The question: at which pressure does the lattice parameter a of TaAlO4 (Cmmm) reach 6.359 Å, within 0.004 Å? We answer it with PET-OMAD-S calculations in UPET. The available settings are 0, 3, 6 and 9 GPa. No other values can be run.

The first run is at 0 GPa. It gives 6.384 Å. The current result is too high. We know that pressure usually shortens the lattice parameters. So we move to 3 GPa. The result there is 6.358 Å. This meets the target of 6.359 Å. The search took two runs. Interpolated between runs: 6.359 Å at about 2.88 GPa.